We looked for the biaxial strain in the (0001) plane at which the volume per atom of CdHgS2 (P3m1) comes to 24.999 Å³, allowing a tolerance of 0.040 Å³. Each run used Stillinger-Weber in LAMMPS 22 Jul 2025. Bear in mind that we can only look at -0.75, 0, +0.75 and +1.5 %, since those are the settings for which runs can be done here.

At +1.5 %, the starting point, the result is 25.473 Å³. The value so far is too high. Since stretching a crystal usually gives it more volume, the next setting to try is 0 %, which gives 24.984 Å³. The search is finished: the result lies within the tolerance, reached in two runs.